### Li4ScNbN4 (P2/m): choosing the share of Li replaced by Na to obtain a given formation energy

At what share of Li replaced by Na does the formation energy of Li4ScNbN4 (P2/m) come to −1.1373 eV/atom, within a tolerance of 0.0200 eV/atom? This is settled by calculations at the PBEsol level in Quantum ESPRESSO. Calculations are, however, available only at 0, 25, 50, 75 and 100 %, so the answer must be drawn from these settings alone.

The calculation at 100 % returns −0.6393 eV/atom.

75 % is taken next, because the first run, made at the outermost setting, returned a value that was too high and so left only one direction open. The value at 75 % is −0.7305 eV/atom.

The last step went in the right direction but not far enough, so the next run is at 50 %, further on. It gives −0.8608 eV/atom.

The change was in the right sense but too small, and 25 %, beyond the last setting, is tried next. This yields −0.9519 eV/atom.

The direction was correct and the distance insufficient. A run at 0 %, further along, gives −1.1265 eV/atom.

The result lies within the tolerance, so no further runs are needed.